The question is which strain along [001] under uniaxial stress brings the minimum direct gap of GaP (zinc blende) to 1.79 eV, within 0.01 eV. Calculations with PBEsol in VASP 6.6.1 answer it. The set of possible settings is limited to 0, +1.2, +2.4 and +3.6 %.

The search starts at 0 %. The result is 1.82 eV. The first setting lay at the edge of the range. The resulting value was too high. The search could only continue in one direction. It continued with +1.2 %. The value there is 1.75 eV. The results for 0 % and +1.2 % straddle 1.79 eV. These settings are neighbours. Neither result is close enough. 0 % gives the nearest value, 1.82 eV. A straight line between the two results meets the target near +0.5 %.